# Share of Sn replaced by Pb as a control on the Young's modulus of ThCoSn (P-62m)

The aim is to find the share of Sn replaced by Pb at which ThCoSn (P-62m) attains a Young's modulus of 110.17 GPa, to within 1.00 GPa. Calculations with PET-OMat-S in UPET provide the answer. Only the settings 0, 33.3, 66.7 and 100 % enter the calculations, so the answer must come from among them.

A first run at 33.3 % returns 118.87 GPa. This is too high, and a single run does not show which way to go, so a second run follows at 100 %. It gives 102.56 GPa. A straight line through the last two runs reaches the target at about 69 %. The nearest available setting is 66.7 %, and it gives 109.88 GPa. The value now falls within the tolerance, which ends the search after three runs.

The table below lists every run described above, in the order in which it was made.

| share replaced (%) | Young's modulus (GPa) |
|---|---|
| 33.3 | 118.87 |
| 100 | 102.56 |
| 66.7 | 109.88 |